The question is at which biaxial strain in the (0001) plane the strain normal to the plane of MoN (NiAs type) reaches 1.439 %, within 0.100 %. I answered it with PET-OMAD-S calculations in UPET. For this one, runs can be done at -2, -1, +1 and +2 % and nowhere in between.

Starting at +2 %, the run gives −1.327 %.

The value so far is too low. Since a crystal that is stretched in a plane usually gets thinner across it, the next setting to try is +1 %, and that gives −0.676 %.

The linear estimate through the last two runs is about −2.2 %. Running the nearest setting, −2 %, gives 1.392 %.

That is within the tolerance, so the search stops here.

Here is the full list of runs, in the order I ran them:

```json
[
  {"strain (%)": 2, "normal strain (%)": -1.327},
  {"strain (%)": 1, "normal strain (%)": -0.676},
  {"strain (%)": -2, "normal strain (%)": 1.392}
]
```